A volume per atom of 18.335 Å³, within 0.400 Å³, is to be found among 12 crystals that contain boron. Calculations with r2SCAN+D4 in the unnamed code are carried out for one candidate at a time. For all candidates the mean atomic mass is known in advance. The values are given in the following table.

<table>
<tr><th>candidate</th><th>mean atomic mass (u)</th></tr>
<tr><td>AlB2N3 (P-6m2)</td><td>15</td></tr>
<tr><td>GaBAs2 (R3m)</td><td>58</td></tr>
<tr><td>B2PN (Pmn2_1)</td><td>17</td></tr>
<tr><td>AlBAs2 (R3m)</td><td>47</td></tr>
<tr><td>AlB2P3 (P-6m2)</td><td>24</td></tr>
<tr><td>B2PN (P-6m2)</td><td>17</td></tr>
<tr><td>InB3As4 (P-43m)</td><td>56</td></tr>
<tr><td>B3PN2 (Cmc2_1)</td><td>15</td></tr>
<tr><td>BP (wurtzite)</td><td>21</td></tr>
<tr><td>GaBPN (P-6m2)</td><td>31</td></tr>
<tr><td>B6P5N (P31m)</td><td>19</td></tr>
<tr><td>InBAs2 (R3m)</td><td>69</td></tr>
</table>

In earlier results for crystals that contain boron, the volume per atom mostly rises with the mean atomic mass, a higher mean atomic mass going with a larger volume per atom. This trend guides the selection.

1. The calculation is first performed for B3PN2, yielding a volume per atom of 7.636 Å³.
2. This result is too low, so a crystal with a higher mean atomic mass is taken next: InBAs2, with a mean atomic mass of 69 u. It gives 20.548 Å³.
3. A straight line through the last two results places the target at a mean atomic mass of about 60 u. Of the candidates left, GaBAs2 comes nearest, with 58 u, and it gives 17.941 Å³.

The result lies within the tolerance of the target, so this is the crystal that was looked for, and the search is concluded after three runs.